Search for a target effective hole mass among crystals of space group P-3m1

This section searches 11 crystals of space group P-3m1 for an effective hole mass of 0.318 mₑ, with a tolerance of 0.050 mₑ. The effective hole mass of each candidate is computed in turn with VASP 6.6.1 at the PBEsol level. For each candidate, the band gap is already known from earlier calculations and is shown in the table.

\begin{tabular}{lr}
\hline
candidate & band gap (eV) \\
\hline
BaMgAg2P2O8 & 2.1 \\
SrCa2P2 & 1.5 \\
Na3BrCl2 & 4.2 \\
Ba3Ta2PbO9 & 2.5 \\
CdPb2Se3 & 0.3 \\
LiGaSe2 & 0.6 \\
YbGdAl2O6 & 3.2 \\
Cs3Bi2Br9 & 2.4 \\
Cs2ScAgCl6 & 2.8 \\
Sr3SeS2 & 2.1 \\
In2AgF3 & 0.3 \\
\hline
\end{tabular}

Earlier results for crystals of space group P-3m1 show that those with a larger band gap mostly have a larger effective hole mass. This was used to guide the choice.

The search begins with Ba3Ta2PbO9, which gives 0.534 mₑ. Since the value is too high, the next candidate should have a smaller band gap. Cs3Bi2Br9 (2.4 eV) is chosen and gives 1.236 mₑ. The value for Cs3Bi2Br9 is further from the target than expected from its band gap, which shows that band gap is not all that counts. Because the result is too high, SrCa2P2 is calculated next, as its band gap of 1.5 eV is smaller. It gives 0.675 mₑ. From the last two results, a linear estimate gives roughly 0.9 eV for the band gap. The candidate left that comes nearest is LiGaSe2 (0.6 eV). It gives 0.396 mₑ. The value exceeds the target. Next is CdPb2Se3, whose band gap is smaller, at 0.3 eV. The result is 0.313 mₑ. This is the crystal being searched for, and the search ends after five runs.